### Tuning the electron affinity of Si (P6_3/mmc) by thickness of a hydrogen-capped film with (0001) faces

Sought: the thickness of a hydrogen-capped film with (0001) faces at which Si (P6_3/mmc) has an electron affinity of 3.627 eV, within 0.006 eV. Calculated with PBE in CP2K. The settings open to calculation are 9.5, 12.7, 15.9 and 19.1 Å, and no others.

The search starts at 12.7 Å, with a result of 3.568 eV. Too low. With one run the direction is unknown, so a second run is made at 15.9 Å: 3.603 eV. The last step went the right way but not far enough. At 19.1 Å the result is 3.626 eV. This meets the target within the tolerance. The search ends after three runs.